Reaching a target band gap for Pb3SeS2 (I4/mmm) by varying the biaxial strain in the (001) plane

Using GPAW with HSE06@PBE, we search for the biaxial strain in the (001) plane at which the band gap of Pb3SeS2 (I4/mmm) comes to 0.572 eV within 0.009 eV. We used crystal structures relaxed earlier with PBEsol. The choice is restricted to the settings -1, -0.5, 0, +0.5 and +1 %, since runs are possible at these values only.

A first calculation at 0 % yields 0.528 eV. The result lies below the target. To learn which way to go, we add a run at -0.5 %, which gives 0.481 eV. A linear estimate through the two most recent results points to about +0.47 %. At +0.5 %, the nearest setting available, we get 0.571 eV. This meets the tolerance, and the search ends here, having taken three runs in total.